Target: a density of 6.006 g/cm³ for NbWS4 (Cm), within 0.009 g/cm³. Calculations with optB88-vdW in CP2K 2026.2 search over strain along [010] under uniaxial stress. The search is limited to runs at -4.5, -3, -1.5 and 0 %.

The search starts at 0 % and gets 5.896 g/cm³.

Because stretching a crystal usually lowers its density, a value that is too low points to -1.5 %. That setting gives 5.950 g/cm³.

On a straight line through the last two points, the target lies at about -3.1 %. A run at the nearest setting, -3 %, gives 6.009 g/cm³.

That meets the target of 6.006 g/cm³ within tolerance. The search stops here, after three runs.